The question is which of 12 films with (110) faces reaches an ionisation energy of 5.955 eV, within 0.200 eV. Each candidate is calculated in turn, with HSE06@PBE in GPAW. The structures used here come from a relaxation with PBE. That step came first. For each candidate, earlier calculations provide the band gap. These values are listed below.

```
candidate        crystal structure                   film  band gap (eV)
BP(110)                zinc blende                  9.6 Å            1.3
Na2BrF(110)                 P4/mmm                  8.4 Å            6.0
LiPN2(110)                   I-42d                  8.1 Å            4.4
K2SiF6(110)                  Fm-3m                  5.8 Å            8.8
SnPb2S3(110)                I4/mmm                  6.0 Å            2.0
SnC(110)               zinc blende        9.0 Å, H-capped            2.5
MgSnP2(110)                  I-42d                  6.3 Å            1.3
Li2BrCl(110)                P4/mmm                 21.4 Å            6.5
Cs2PtBr4F2(110)                  –  8 Å, F at the surface            2.9
SiGeO4(110)                 I4_1md                  8.7 Å            4.6
CaHF(110)             half-Heusler                 11.6 Å            4.9
NaC(110)                  I4_1/acd                  4.8 Å            4.8
```

Guide for the search: in earlier results for films with (110) faces, the ionisation energy is mostly higher where the band gap is larger.

The search starts with SiGeO4(110). Result: 9.804 eV.

Too high. So the next candidate has a smaller band gap. This is BP(110), at 1.3 eV. Result: 6.020 eV.

The result is within the tolerance. This crystal is the answer. The search took two runs.